Calculations with PBE in the unnamed plane-wave code are made for one candidate after another, to find which of 8 films that contain titanium has a density of states at the Fermi level of 0.366 states/eV per atom within 0.010 states/eV per atom.

The mean nearest-neighbour distance of every candidate is known from previous calculations and is tabulated as follows.

```
candidate	crystal structure	film	mean nearest-neighbour distance (Å)
TiW3Si3Ge2(110)	–	14 Å, Ti at the surface	2.5978
TiGe(0001)	P6_3/mmc	12.7 Å	2.5272
ZrTi2N3(010)	Immm	8.8 Å	2.0946
Ti2NiSn(100)	Ama2	9.1 Å	2.5621
TiFe2Co3(110)	–	12 Å, Ti at the surface	2.4333
TiWO4(100)	P-42_1m	9.6 Å	1.8987
TiSi2(010)	Immm	15.4 Å	2.6291
MgTiTlAg(110)	F-43m	4.8 Å	2.8017
```

Earlier results for films that contain titanium show that those with a larger mean nearest-neighbour distance mostly have a higher density of states at the Fermi level. This guides the choice of candidates. The search begins with TiGe(0001). Its density of states at the Fermi level is calculated as 0.404 states/eV per atom. The result exceeds the target, so the search turns to a smaller mean nearest-neighbour distance. With ZrTi2N3(010), whose mean nearest-neighbour distance is 2.0946 Å, the value is 0.480 states/eV per atom. The result for ZrTi2N3(010) does not follow the rule of thumb and lies further from the target. Factors other than the mean nearest-neighbour distance must matter, so the search is continued. Since the result is too high, TiWO4(100) is chosen next for its smaller mean nearest-neighbour distance of 1.8987 Å. The result is 0.367 states/eV per atom. This matches the target of 0.366 states/eV per atom within the tolerance, so the search is complete.